Of 11 crystals of space group Pm, the one whose effective electron mass equals 0.5 mₑ to within 0.1 mₑ is to be identified. Calculations are done singly, with PBEsol using GPAW 26.7.0.

Earlier calculations provide the band gap for every candidate, as given in the following table.

| candidate | band gap (eV) |
|---|---|
| Mg2Cd2HgSe4S | 0.490 |
| Si3Ge2CN8 | 1.490 |
| Al5SbAsP3 | 0.567 |
| ZnGeO2 | 1.661 |
| Sr2SeSO6 | 3.686 |
| K2GeSnCl6 | 2.717 |
| Si9Ge7 | 0.378 |
| Zn6WMoN8 | 2.201 |
| Al5Ga2InSb2As6 | 0.597 |
| Cd3HgSeS3 | 0.377 |
| MgZn3SeS3 | 1.946 |

For crystals of space group Pm, previous results indicate that the effective electron mass is mostly larger when the band gap is larger. This is used to order the candidates.

Starting with Zn6WMoN8, the result was 1.5 mₑ.

The result exceeds the target. The next candidate is therefore Cd3HgSeS3, whose band gap is smaller at 0.377 eV. Its result was 0.1 mₑ.

A linear estimate from the last two results placed the target at a band gap of about 0.898 eV. The nearest candidate left was Al5Ga2InSb2As6 (0.597 eV), which gave 0.1 mₑ.

Too low. Following the rule of thumb, Si3Ge2CN8 was chosen next for its larger band gap of 1.490 eV, and it gave 0.5 mₑ.

This identifies the crystal in question, and no further candidates were examined.